We searched for the strain along [0001] under uniaxial stress that brought the effective hole mass of La2SeO2 (P-3m1) to 1.005 mₑ, to within 0.007 mₑ, using LDA calculations in FLEUR MaX-R8.1. The atomic positions and cells came from an earlier relaxation with PBEsol. Only a fixed set of settings was available for the simulations: -2, -1, 0, +1 and +2 %.

Starting at +1 %, the calculation returned 0.929 mₑ. The first value was too low. Without knowing which way to move, we ran a second calculation at −1 %, which gave 1.002 mₑ. That settled it. The result lay within the tolerance, and two runs had been enough.